Which of 11 crystals that contain gallium has a formation energy of -0.47 eV/atom, to within 0.03 eV/atom? The formation energy is calculated for one candidate at a time, with PBEsol in VASP 6.6.1.

For each candidate the mean nearest-neighbour distance is known from earlier work, and the values are shown below.

| candidate | structure | mean nearest-neighbour distance (Å) |
|---|---|---|
| Ga2Sb2Te4SeS | Imm2 | 2.8548 |
| AlGa4BN6 | P3m1 | 1.8344 |
| AlGaCu2Se2S2 | C2 | 2.3067 |
| AlGaSbP | Cm | 2.4331 |
| Al4Ga2AsN5 | Cm | 1.9563 |
| Ga3B2Sb5 | R3m | 2.4358 |
| GaIn6N7 | R3m | 2.1099 |
| Sc4AlGa3In2N10 | Cm | 2.1695 |
| Ga4CdSb4Se | R3m | 2.6068 |
| Al2Ga3As5 | Imm2 | 2.4542 |
| Cr3GaO | Pm-3m | 2.0488 |

In earlier results for crystals that contain gallium, crystals with a larger mean nearest-neighbour distance have usually had a higher formation energy. The search makes use of this trend. The search begins with GaIn6N7, for which the result is -0.07 eV/atom. Too high. A smaller mean nearest-neighbour distance should help, so Al4Ga2AsN5 is next, with a mean nearest-neighbour distance of 1.9563 Å. It gives -0.89 eV/atom. A linear estimate from the last two results suggests a mean nearest-neighbour distance of about 2.0350 Å. Among those left, Cr3GaO is nearest, with 2.0488 Å. Its result is -0.46 eV/atom. This is the crystal we were looking for, so the search stops here.